## The longitudinal speed of sound of crystals that contain cadmium: locating a target value

The task is to find, among 11 crystals that contain cadmium, a crystal whose longitudinal speed of sound is 3.205 km/s. A deviation of 0.100 km/s is allowed. The calculations use MACE-MPA-0+D3(BJ) in MACE 0.3.16, one crystal after another. Each candidate's mean nearest-neighbour distance is known from earlier calculations and is shown in the table.

| candidate | structure | mean nearest-neighbour distance (Å) |
|---|---|---|
| CdTe2 | Pa-3 | 2.84 |
| CdHgS2 | Cm | 2.55 |
| ZrCdAu6S6 | R3 | 2.40 |
| Mg3CdO4 | Amm2 | 1.99 |
| MgCdGe2P4 | I-4 | 2.38 |
| CdTe | P3_221 | 2.85 |
| Zn2Cd2GePbO8 | Pmm2 | 2.02 |
| HfZnCdGeO6 | R3 | 1.97 |
| CdHgSeS | P3m1 | 2.59 |
| Ce2CdSnO6 | R3 | 2.26 |
| Mg2ZnCdO4 | Pm | 1.99 |

To choose, we look at earlier results for crystals that contain cadmium. There, a lower longitudinal speed of sound mostly goes with a larger mean nearest-neighbour distance.

The search begins with Mg2ZnCdO4, which gives 5.772 km/s.

The value exceeds the target. Next is CdHgSeS, with a larger mean nearest-neighbour distance, namely 2.59 Å. The calculation gives 3.157 km/s.

This crystal meets the target of 3.205 km/s. We stop after two runs.